**Tuning the band gap of C (Ia-3) by means of the biaxial strain in the (110) plane**

Target: a band gap of 2.49 eV for C (Ia-3), within 0.01 eV. The setting varied is biaxial strain in the (110) plane, and each run is carried out with rSCAN in GPAW. Before these calculations, all structures had been relaxed with r2SCAN. Runs are possible at -2.4, -1.2, 0, +1.2 and +2.4 % and at no other setting.

The search begins with a run at 0 %. The result is 2.71 eV.

Too high. A single run cannot indicate the direction of change, so we try +2.4 % next, which gives 2.74 eV.

This moved away from the target. Going in the opposite direction, -2.4 % gives 2.49 eV.

This meets the target of 2.49 eV within the tolerance, which concludes the search.